## Biaxial strain in the (100) plane required for a target in-plane stress in GaAl3As4 (Amm2)

Question: at which biaxial strain in the (100) plane does the in-plane stress of GaAl3As4 (Amm2) reach 3.133 GPa, within 0.300 GPa? The answer is obtained from PET-MAD-S 1.6 calculations in UPET. Calculations are available only at -2.4, -1.2, +1.2 and +2.4 %.

The search begins at -2.4 % with a result of -3.637 GPa.
It is known that more stretching needs more tensile stress. As the value so far is too low, the search continued with +1.2 %. The result was 1.673 GPa.
A straight line through the last two results puts the target near +2.2 %. At +2.4 %, the nearest setting available, the value is 3.276 GPa.
This satisfies the tolerance for the target value 3.133 GPa, and the search ends after three runs.